The question is at what share of Fe replaced by Mg the net spin moment per atom of FeO (rock salt) reaches 1.0 μB, to within 0.1 μB. It is answered by calculations with PBEsol in VASP. We can run at 0, 25, 50 and 75 % and at no other settings.

A first calculation at 0 % comes out at 2.0 μB. As the opening run used the end-most setting and the result was too high, the search can only go one way from here. 25 % gave 1.5 μB. Drawing a straight line through the last two points puts the target near 50 %. We run the nearest available setting, 50 %, and get 1.0 μB. That is near enough to 1.0 μB. Search finished after three runs.